### Screening films that contain selenium for a target ionisation energy

Which of 12 films that contain selenium has an ionisation energy of 5.298 eV, within 0.060 eV? The ionisation energy is calculated for one candidate at a time with r2SCAN in VASP.

For each candidate, earlier calculations provide the mean nearest-neighbour distance:

| candidate | crystal structure | film | mean nearest-neighbour distance (Å) |
|---|---|---|---|
| ZnCdTeSe(11-20) | R3m | 6.4 Å | 2.51 |
| GeSnTeSe(11-20) | R3m | 10.5 Å | 2.68 |
| BaSe(001) | rock salt | 10.0 Å | 3.28 |
| MgCdSe2(11-20) | R3m | 4.3 Å | 2.52 |
| ZnPbSeS(10-10) | P6_3mc | 10.2 Å | 2.49 |
| MgCdSeS(11-20) | P3m1 | 10.4 Å | 2.48 |
| PdTeSe(11-20) | P3m1 | 3.9 Å | 2.51 |
| MgZn2Se3(11-20) | P3m1 | 4.1 Å | 2.39 |
| Zn3Se2S(100) | Cmc2_1 | 11.7 Å | 2.36 |
| GaCuSe2(110) | I-42d | 7.9 Å | 2.36 |
| GaTlSe2(100) | I4/mcm | 8.0 Å | 2.63 |
| Hg2TeSe(11-20) | R3m | 9.1 Å | 2.66 |

Earlier results for films that contain selenium show that those with a larger mean nearest-neighbour distance mostly have a lower ionisation energy. This guides the choice of candidates.

1. Starting with GeSnTeSe(11-20), the calculation gives 4.783 eV.
2. Since the result is too low, the next candidate has a smaller mean nearest-neighbour distance. ZnPbSeS(10-10), with 2.49 Å, gives 5.442 eV.
3. According to a straight line through the last two results, the target corresponds to a mean nearest-neighbour distance near 2.53 Å. MgCdSe2(11-20), whose mean nearest-neighbour distance of 2.52 Å is closest among those left, yields 6.377 eV.
4. With MgCdSe2(11-20), the result moved away from the target, so factors other than the mean nearest-neighbour distance play a part. The search goes on. Since the result is too high, the next candidate has a larger mean nearest-neighbour distance. Hg2TeSe(11-20), with 2.66 Å, gives 5.310 eV.

That is close enough to 5.298 eV, so the search stops after four runs.